Using G0W0@PBE in VASP, we search for the share of Li replaced by Na that gives LiCl (rock salt) a band gap of 8.5 eV, within 0.1 eV. Before these calculations, the structures were relaxed with a different method, PBEsol. At settings other than 0, 25, 75 and 100 %, no runs could be done.

We start at 0 %, which gives 9.0 eV. With the first run at the limit of the range and its value too high, only the settings on the far side were left to try. 75 % came next and gave 8.1 eV. A linear estimate based on the last two runs points to about 42 %. We therefore run at 25 %, the closest available setting, and obtain 8.6 eV. The target is reached at 25 %, where the value is 8.6 eV. The search took three runs.

The complete set of runs, in the order in which they were made, is shown in the table below.

```
share replaced (%),band gap (eV)
0,9.0
75,8.1
25,8.6
```